**Screening crystals of space group P6/mmm that contain boron for density**

Exercise: which of 9 crystals of space group P6/mmm that contain boron has a density of 6.9 g/cm³, within 0.3 g/cm³? The density is calculated one candidate at a time with PET-OMAD-S in UPET. Known values of the mean atomic mass for the candidates are as follows.

```
candidate,mean atomic mass (u)
YCo3B2,47.9
Hf3NbB8,59.6
MgSc3B8,20.5
Mg2AlB6,15.6
NbB2,38.2
TaB2,67.5
ScB2,22.2
HfTi3B8,34.0
VB2,24.2
```

For crystals of space group P6/mmm that contain boron, earlier results indicate that the density is mostly higher where the mean atomic mass is higher. The choice of candidates follows this trend.

Start with MgSc3B8. The result is 3.5 g/cm³.

The result falls short of the target. We therefore choose NbB2, whose mean atomic mass is higher (38.2 u), and obtain 7.0 g/cm³.

The condition is satisfied, and the search is complete after two runs.